This search goes through 11 crystals that contain molybdenum to find one with a density of 7.487 g/cm³ within 0.300 g/cm³. The calculations use r2SCAN in VASP 6.6.1, one crystal at a time. Known values of the mean atomic mass for the candidates are collected in this table.

```json
[
  {"candidate": "Al2NiMo", "structure": "Heusler", "mean atomic mass (u)": 52},
  {"candidate": "Ti5MoC6", "structure": "C2/m", "mean atomic mass (u)": 34},
  {"candidate": "Ba2CaMoO6", "structure": "Fm-3m", "mean atomic mass (u)": 51},
  {"candidate": "Ru3Mo", "structure": "P-6m2", "mean atomic mass (u)": 100},
  {"candidate": "GaMoO4", "structure": "Cmmm", "mean atomic mass (u)": 38},
  {"candidate": "V4WMoO16", "structure": "C2", "mean atomic mass (u)": 34},
  {"candidate": "ZrW2MoN4", "structure": "P3m1", "mean atomic mass (u)": 76},
  {"candidate": "AlWMo2", "structure": "P4_2/mmc", "mean atomic mass (u)": 101},
  {"candidate": "NbMoN", "structure": "P4/nmm", "mean atomic mass (u)": 68},
  {"candidate": "MoSi3C4", "structure": "P3m1", "mean atomic mass (u)": 29},
  {"candidate": "HfTiV2Mo8", "structure": "Pmm2", "mean atomic mass (u)": 91}
]
```

Earlier results for crystals that contain molybdenum show that those with a higher mean atomic mass mostly have a higher density. This guides the choice of the next candidate.

The first candidate is ZrW2MoN4, and its density comes out as 12.004 g/cm³. This is too high, so a crystal with a lower mean atomic mass is next: Ti5MoC6, whose mean atomic mass is 34 u. It gives 5.561 g/cm³. A straight line through the last two results places the target at a mean atomic mass of about 47 u. The closest remaining candidate is Ba2CaMoO6 (51 u), which gives 5.673 g/cm³. That is below the target, so we choose NbMoN, whose mean atomic mass of 68 u is higher. It gives 9.030 g/cm³. From a linear estimate through the last two results, the target lies near a mean atomic mass of 60 u. The closest remaining candidate is Al2NiMo, at 52 u, which gives 6.448 g/cm³. The search ends here without a match. Based on the results so far and the rule that guided the search, the wanted crystal should have a mean atomic mass between 52 u and 68 u, but none of the untried candidates falls in that range. The closest result came from Al2NiMo, at 6.448 g/cm³.